### Selection from crystals of space group P-4m2 that contain phosphorus by elastic constant C44

Among 11 crystals of space group P-4m2 that contain phosphorus, a crystal with an elastic constant C44 of 59.88 GPa, within 3.00 GPa, is sought. Each candidate is calculated in turn with LDA using CP2K. The table lists the formation energy of the candidates, as obtained in earlier calculations.

```
candidate,formation energy (eV/atom)
Al2AsP,-0.562
In4Sb3P,-0.108
Ga2PN,-0.419
In2SbP,-0.117
GaBP2,-0.229
Al2PN,-0.962
Al3BP2N2,-0.940
Ga2AsP,-0.371
AlInP2,-0.419
ZrTiCo2P2,-1.086
InBP2,0.018
```

In earlier results for crystals of space group P-4m2 that contain phosphorus, the elastic constant C44 is mostly lower when the formation energy is higher. This relation is used to select the next candidate. Candidate 1 is Al2PN, and the result is 79.57 GPa. The result is too high. The next candidate, Al2AsP, has a higher formation energy (-0.562 eV/atom) and gives 59.25 GPa. At 59.25 GPa, the result for Al2AsP meets the target. In total, two runs were made.